# Screening crystals that contain indium for a target maximum zone-centre phonon frequency without LO shift

To find a crystal among 8 crystals that contain indium whose maximum zone-centre phonon frequency without LO shift equals 154.49 cm⁻¹ within 20.00 cm⁻¹, we calculated the maximum zone-centre phonon frequency without LO shift candidate by candidate using SevenNet-l3i5 in SevenNet.

Each candidate's mean atomic mass was known beforehand and is given in the table below.

```
candidate  structure  mean atomic mass (u)
InNi3         I4/mmm                    73
InCu3O2         R-3m                    56
Li7InO4         C2/m                    19
Ga3InN4        P-4m2                    48
Y2Hf2InN5       R-3m                    72
GaInSe2       P4/mmm                    86
GaInSb2         R-3m                   107
Al5In           C2/m                    42
```

Earlier results for crystals that contain indium show that those with a higher mean atomic mass mostly have a lower maximum zone-centre phonon frequency without LO shift, and this trend guided the choice among the candidates.

For the first candidate, InCu3O2, we obtain a maximum zone-centre phonon frequency without LO shift of 589.26 cm⁻¹. As the value lies above the target, the search continued with GaInSb2, which has a higher mean atomic mass of 107 u and gives 100.84 cm⁻¹. The value falls short of the target, and we therefore selected GaInSe2, whose mean atomic mass of 86 u is lower. Its calculation gives 144.36 cm⁻¹. This crystal is therefore the one sought, and the search ended after three runs.